Which of 13 crystals of four elements has an effective hole mass of 0.822 mₑ, within 0.070 mₑ? The effective hole mass is calculated with revPBE in SIESTA 5.4.2, one candidate at a time. All crystal structures had first been relaxed with PBE, and the calculations start from these. The minimum direct gap of the candidates, from earlier calculations, is as follows.

<table>
<tr><th>candidate</th><th>structure</th><th>minimum direct gap (eV)</th></tr>
<tr><td>Li2WGeO6</td><td>R-3</td><td>3.01</td></tr>
<tr><td>MgCd5Se3S3</td><td>P3m1</td><td>1.05</td></tr>
<tr><td>CaAl4PbS8</td><td>P422</td><td>3.31</td></tr>
<tr><td>NaLiNb2O6</td><td>R3</td><td>3.18</td></tr>
<tr><td>TiSnPb2O6</td><td>Pmm2</td><td>1.77</td></tr>
<tr><td>LaScAl2O6</td><td>P-3m1</td><td>3.90</td></tr>
<tr><td>Cs2CuAgO2</td><td>C2/m</td><td>1.41</td></tr>
<tr><td>AlGaInN3</td><td>Cm</td><td>1.30</td></tr>
<tr><td>LaSc2In2N5</td><td>R3m</td><td>1.30</td></tr>
<tr><td>MgZn5Se3S3</td><td>P3m1</td><td>1.80</td></tr>
<tr><td>KNaH2Se2</td><td>Pm</td><td>2.50</td></tr>
<tr><td>LaAl2BiO6</td><td>P-3m1</td><td>2.55</td></tr>
<tr><td>SrSn2PbO6</td><td>I-42m</td><td>1.62</td></tr>
</table>

For crystals of four elements, earlier results show that minimum direct gap and effective hole mass mostly rise together: a larger minimum direct gap usually means a larger effective hole mass. The choice follows from this. For the first candidate, TiSnPb2O6, the calculation gives 0.625 mₑ. This is too low, so the next candidate should have a larger minimum direct gap: MgZn5Se3S3, with 1.80 eV. It gives 0.416 mₑ. With MgZn5Se3S3, the value moved away from the target instead of towards it. This shows that the minimum direct gap does not settle the matter alone, and the search continues. To bring the value up, we pick a crystal whose minimum direct gap is larger: KNaH2Se2, at 2.50 eV. The result is 0.817 mₑ. This is the crystal we were looking for, so the search ends here.